Screening films with (100) faces by surface energy

This search goes through 10 films with (100) faces to find one whose surface energy is 0.366 J/m², within 0.030 J/m². Candidates are run one at a time with PET-OMat-S+D3(BJ) in UPET 0.3.1.

The table below lists the mean nearest-neighbour distance of every candidate, as known from earlier calculations.

| candidate | crystal structure | film | mean nearest-neighbour distance (Å) |
|---|---|---|---|
| GaIn2Sb3(100) | I-4m2 | 9.0 Å | 2.760 |
| Ga3Sb2As(100) | I-4m2 | 8.5 Å | 2.564 |
| Hf4P4C(100) | I4/mmm | 9.1 Å | 2.386 |
| Hg3Te2Se(100) | I-4m2 | 4.5 Å | 2.700 |
| Zn4CdSe5(100) | I-4m2 | 4.0 Å | 2.414 |
| BaCdSbF(100) | P4/nmm | 4.6 Å | 2.703 |
| Na3VO4(100) | I-42m | 7.5 Å | 1.914 |
| Cd5Te2Se3(100) | Imm2 | 6.8 Å | 2.660 |
| Mg2SiSnN4(100) | I-4 | 7.1 Å | 1.859 |
| PtF4(100) | Fdd2 | 13.9 Å | 1.931 |

Among films with (100) faces, a larger mean nearest-neighbour distance has mostly gone with a lower surface energy in earlier results, and the search uses this to choose the next candidate. Our first calculation, for Ga3Sb2As(100), gives a surface energy of 0.681 J/m². The result is above the target. We move to a crystal with a larger mean nearest-neighbour distance, Hg3Te2Se(100) at 2.700 Å, and obtain 0.239 J/m². A linear estimate based on the last two results points to a mean nearest-neighbour distance of about 2.661 Å. The nearest candidate still available is Cd5Te2Se3(100), with 2.660 Å. It gives 0.424 J/m². For a target of 0.366 J/m², the results so far and the search rule place the required mean nearest-neighbour distance between 2.660 Å and 2.700 Å. None of the candidates not yet tried has a mean nearest-neighbour distance in that window, so the search ends without a match after three runs. The best result was 0.424 J/m², found for Cd5Te2Se3(100).